**Finding the strain along [0001] under uniaxial stress that gives ZnHg6Te6Se (R3m) a target volume per atom**

The task is to find the strain along [0001] under uniaxial stress at which ZnHg6Te6Se (R3m) has a volume per atom of 34.59 Å³, to within 0.02 Å³. The calculations use optB88-vdW in SIESTA 5.4.2. We can only run the calculation at the following settings: -1, 0, +1 and +2 %.

We begin with 0 %, which gives 34.74 Å³. The value so far is too high. Since stretching a crystal usually gives it more volume, the next run uses -1 %, which gives 34.59 Å³. Since this lies within the tolerance, we stop here.